Using PBEsol in GPAW 26.7.0, we search for the biaxial strain in the (001) plane that brings the density of Si2SnO6 (C2) to 3.503 g/cm³, accepting any result within 0.008 g/cm³. We can run the calculation at -1.5, -0.75, 0, +0.75 and +1.5 %, but not at settings between these values.

At 0 %, the starting point, the result is 3.543 g/cm³. Our current value was too high. Physics helps here: stretching a crystal usually lowers its density. That fixes the side of the next setting, +1.5 %, and the run there gave 3.460 g/cm³. Drawing a straight line through the last two results puts the target at roughly +0.72 %. The next run was therefore at +0.75 %, the nearest available setting, and gives 3.502 g/cm³. This lies close enough to the target value of 3.503 g/cm³, so no further runs are needed.